# Which of the crystals that contain lanthanum has the target elastic constant C33?

This search covers 8 crystals that contain lanthanum. The goal is an elastic constant C33 of 164.78 GPa within 5.00 GPa, and we calculate candidates one at a time using SevenNet-0 in SevenNet.

Earlier calculations give the mean nearest-neighbour distance of each candidate, listed below.

```
candidate            mean nearest-neighbour distance (Å)
LaGa2BiO6 (P4/mmm)                                  2.11
LaYGa2O6 (P4/mmm)                                   2.09
Ca2LaSiP (P4mm)                                     2.89
NaLaSn2O6 (P4/mmm)                                  2.20
LaYNi2O6 (P4/mmm)                                   2.06
La2VAlO6 (P4/mmm)                                   2.07
LaTiTeO2 (P4/mmm)                                   2.38
BaLa2Cu2O6 (I4/mmm)                                 2.15
```

Earlier results for crystals that contain lanthanum show that those with a larger mean nearest-neighbour distance mostly have a lower elastic constant C33, which helps choose where to look next. We start with LaYNi2O6, which gives an elastic constant C33 of 316.71 GPa. The value lies above the target, and LaTiTeO2, whose mean nearest-neighbour distance of 2.38 Å is larger, is tried next. The result is 194.63 GPa. Being too high, this points towards a larger mean nearest-neighbour distance. The candidate Ca2LaSiP, with a mean nearest-neighbour distance of 2.89 Å, gives 48.69 GPa. No candidate left to try has a mean nearest-neighbour distance between 2.38 Å and 2.89 Å, which is where the results so far and the search rule place the wanted crystal. The search therefore ends without finding it. For reference, the closest value was 194.63 GPa, for LaTiTeO2.